## Finding the pressure at which KSbF6 (P4_2/mcm) reaches a set density

At which pressure does the density of KSbF6 (P4_2/mcm) come to 3.399 g/cm³? The tolerance is 0.040 g/cm³. Runs are done with PBEsol in VASP. Calculations can be done for 0, 2.5, 5 and 10 GPa and for no other settings.

Run 1, at 10 GPa: 4.253 g/cm³. The result is too high. From physics, pressure raises the density. That points to 5 GPa as the next setting. 5 GPa gives 3.930 g/cm³. The last step went the right way but not far enough. The next run is at 2.5 GPa. It gives 3.707 g/cm³. By a straight line through the last two results, the target lies near -1.0 GPa. 0 GPa is the closest setting available. It yields 3.378 g/cm³. This lies within the tolerance. The search ends.